Finding a crystal with a given band gap among crystals of two elements

In this exercise, we search 12 crystals of two elements for one with a band gap of 5.825 eV, to within 0.200 eV. Each candidate is calculated separately with mBJ in VASP. For the geometry, we used structures that had already been relaxed with PBEsol. Before starting, here is the mean atomic mass of every candidate:

```
candidate    structure  mean atomic mass (u)
MgF2          fluorite                  20.8
Ta2O5             Pbam                  63.1
Si5Sn             Imm2                  43.2
ZnO        zinc blende                  40.7
Si3N4           P6_3/m                  20.0
Na2S              Pnma                  26.0
Li2S              Pnma                  15.3
HfO2          I4_1/amd                  70.2
CdSe2             Pa-3                  90.1
HgTe       zinc blende                 164.1
ZrO2          P4_2/nmc                  41.1
Li3Bi         P6_3/mmc                  57.4
```

Among crystals of two elements, earlier results show the band gap mostly falling as the mean atomic mass rises: a higher mean atomic mass usually means a smaller band gap. This guides the search.

First we calculate HgTe and obtain 0.000 eV. We need a higher result, which points to a lower mean atomic mass. CdSe2, with 90.1 u, gives 1.535 eV. That is too low, so the next candidate should have a lower mean atomic mass: Na2S, with 26.0 u. It gives 4.784 eV. The value is too low, so we choose Si3N4, which has a lower mean atomic mass of 20.0 u. The calculation gives 5.789 eV. The result is within the tolerance, and this crystal is the one the search was after.